### Adjustment of pressure to reach a chosen lattice parameter a for TiN (rock salt)

At which pressure the lattice parameter a of TiN (rock salt) reaches 4.1659 Å, within 0.0030 Å, is determined below by a series of PBEsol calculations in VASP. The available runs are restricted to the settings 0, 3, 6, 9 and 12 GPa.

The first run, at 0 GPa, gives 4.2063 Å. It is known that pressure usually shortens the lattice parameters. With the present value too high, the appropriate next setting is 6 GPa, and it gives 4.1795 Å. A linear estimate from the last two runs places the target near 9.0 GPa. The closest setting available, 9 GPa, yields 4.1668 Å. This lies within the tolerance, and the search is complete after three runs.